Among 10 crystals of space group P4/mmm, we look for a longitudinal speed of sound of 4.4 km/s, within 0.1 km/s. Calculations with MACE-MPA-0 in MACE handle one candidate at a time. Earlier calculations already give the volume per atom of each candidate. The table below lists them.

<table>
<tr><th>candidate</th><th>volume per atom (Å³)</th></tr>
<tr><td>Sr2ZrRuO6</td><td>13.8</td></tr>
<tr><td>V13Ni3</td><td>12.9</td></tr>
<tr><td>FePt2Mo</td><td>14.8</td></tr>
<tr><td>Al4CuPt</td><td>17.1</td></tr>
<tr><td>NaSb</td><td>26.5</td></tr>
<tr><td>NbVMo2</td><td>15.8</td></tr>
<tr><td>Sc2PI3</td><td>30.4</td></tr>
<tr><td>NaEuGa6</td><td>20.6</td></tr>
<tr><td>CdCoO2</td><td>12.1</td></tr>
<tr><td>NbCrCN</td><td>10.0</td></tr>
</table>

For crystals of space group P4/mmm, the volume per atom and the longitudinal speed of sound tend to move in opposite directions. Earlier results show that a larger volume per atom mostly means a lower longitudinal speed of sound. The search follows that hint.

1. We start with NbCrCN. The calculation gives 7.0 km/s.
2. The result is too high. The next pick is NaEuGa6, with a larger volume per atom of 20.6 Å³. It returns 3.4 km/s.
3. A linear estimate from the last two results points to a volume per atom near 17.7 Å³. The closest remaining candidate is Al4CuPt, with 17.1 Å³. Its result is 5.2 km/s.

The search ends here without a match. Judging by the results so far and the rule that guided the search, the wanted crystal should have a volume per atom between 17.1 Å³ and 20.6 Å³. None of the untried candidates falls in that range. The closest result came from Al4CuPt, with 5.2 km/s.